# Screening crystals that contain silver for a given band gap

The aim is to find, among 17 crystals that contain silver, a crystal whose band gap is 0.812 eV within 0.100 eV. Each candidate is calculated in turn with rSCAN in GPAW. Each candidate's formation energy is known from earlier calculations and appears in the following table.

```
candidate,structure,formation energy (eV/atom)
Ag3Pb,Fm-3m,0.0861
SrAg2Te2,P-3m1,-0.8457
AgGaS2,I-42d,-0.6474
ScAgF4,R-3m,-3.1885
SrAg2Se2,P-3m1,-1.0094
NaAgIBr,R3m,-1.0791
In2Ag,antifluorite,-0.0595
Ag2GeS3,Cmc2_1,-0.3106
AgPO3,R3m,-1.3257
AgNO3,R3m,-0.2792
SrAg2S2,P-3m1,-1.0571
Mg2AgGe,F-43m,0.0737
NaAgBrCl,R3m,-1.2704
AgPb3,Fm-3m,0.1509
AgAsO3,R3m,-0.5801
Li7AgO4,P-43m,-1.6056
AgAu2Sn,P-6m2,0.0212
```

Among crystals that contain silver, a higher formation energy mostly goes with a smaller band gap, according to earlier results. The choice of candidate follows this.

The first candidate is Mg2AgGe, and its band gap comes out as 0.000 eV. Too low, so the search moves to a lower formation energy. AgAsO3, at −0.5801 eV/atom, gives 0.874 eV. Its result matches the target of 0.812 eV within the tolerance, and the search stops after two runs.